## Screening crystals of two elements by volume per atom

Among 11 crystals of two elements, we seek one with a volume per atom of 16.9 Å³ within 2.0 Å³. The calculations use PBE as implemented in VASP 6.6.1, one candidate at a time. The mean atomic mass is already known for every candidate, as listed below.

```
candidate            mean atomic mass (u)
AgB (P6/mmm)                         59.3
Sb3As (Cu3Au type)                  110.1
CoC2 (I4/mmm)                        27.7
MoSi4 (Cmmm)                         41.7
Sr2Ca (P6/mmm)                       71.8
ZrH5 (Cmm2)                          16.0
Rb2Na (cubic Laves)                  64.6
Ge4N (Pm-3m)                         60.9
TiC (Pm-3m)                          29.9
B6Se (R-3m)                          20.5
Pb3Se (ReO3 type)                   175.1
```

In earlier results for crystals of two elements, a higher mean atomic mass usually accompanies a larger volume per atom. Candidates are chosen with this in mind.

1. We start with CoC2, which gives 8.5 Å³.
2. The value lies below the target, so we move to a higher mean atomic mass. MoSi4 has 41.7 u and gives 16.4 Å³.

The search is complete after two runs, as this crystal meets the target within the tolerance.